Finding the pressure that gives HfTiO4 (Pmn2_1) the wanted volume per atom

To find the pressure that brings the volume per atom of HfTiO4 (Pmn2_1) to 11.35 Å³, within a tolerance of 0.01 Å³, a sequence of PET-MAD-S 1.6 calculations was run with UPET 0.3.1. It should be kept in mind that the available settings are limited to 0, 2, 4 and 6 GPa.

Starting at 4 GPa, one obtains 11.26 Å³. The result so far was too low, and since pressure lowers the volume per atom, the next run used 2 GPa, which gave 11.35 Å³. Since this meets the target of 11.35 Å³ within the tolerance, the search ended here, having required two runs in all.